This entry tracks the search for the biaxial strain in the (0001) plane that brings the mean nearest-neighbour distance of BN (P6_3/mmc) to 1.400 Å, within 0.003 Å, using r2SCAN+rVV10 calculations in VASP. We only have calculations at -4.5, -3, -1.5 and 0 %, so those are the settings to choose from.

A first calculation at -1.5 % comes out at 1.422 Å.

So far the result is too high. We know that stretching a crystal usually moves its atoms apart, so the search moves to -4.5 %. That run gives 1.379 Å.

Drawing a straight line through the last two results puts the target near -3.0 %. The nearest setting we can use is -3 %, with a result of 1.401 Å.

That result is within the tolerance, which ends the search.